**Search for the biaxial strain in the (001) plane at which CrWSi4 (Cmmm) reaches a target strain normal to the plane**

Sought: the biaxial strain in the (001) plane at which CrWSi4 (Cmmm) has a strain normal to the plane of −0.6 %, within 0.1 %. Calculated with PET-OMAD-S in UPET 0.3.1. Runs are possible only at the following settings: -1.6, -0.8, +0.8 and +1.6 %.

First run at +0.8 %: −0.3 %. The value so far is too high. Since a crystal that is stretched in a plane usually gets thinner across it, the next run uses +1.6 %, which gives −0.6 %. This is within the tolerance. The search is complete after two runs.